## Pressure required for a given density of GeTe (R3m)

This entry determines the pressure at which the density of GeTe (R3m) reaches 6.2 g/cm³, within 0.1 g/cm³, using PBE calculations in CP2K 2026.2. The data cover the settings 0, 0.5, 1 and 2 GPa and no others.

A first calculation at 0 GPa returns 5.8 g/cm³.

It is known that pressure raises the density. With the current value too low, the next run uses 1 GPa and yields 6.0 g/cm³.

A straight line through the last two runs reaches the target at about 2.00 GPa. The nearest available setting is 2 GPa, which gives 6.2 g/cm³.

With that, the result lies within the tolerance, and the search stops after three runs.